Finding the strain along [100] under uniaxial stress that gives Ba2ZrNbO6 (P4/mmm) the wanted volume per atom

For Ba2ZrNbO6 (P4/mmm), we search for the strain along [100] under uniaxial stress that gives a volume per atom of 14.65 Å³, within 0.02 Å³. Each run uses PBE in the unnamed plane-wave code. Only -2, -1, 0, +1 and +2 % are available as settings for the runs.

We start at 0 % and get 14.56 Å³.

So far the result is too low. We know that stretching a crystal usually gives it more volume, so the next run uses +1 % and gives 14.64 Å³.

This lies within the tolerance, so the search stops here after two runs.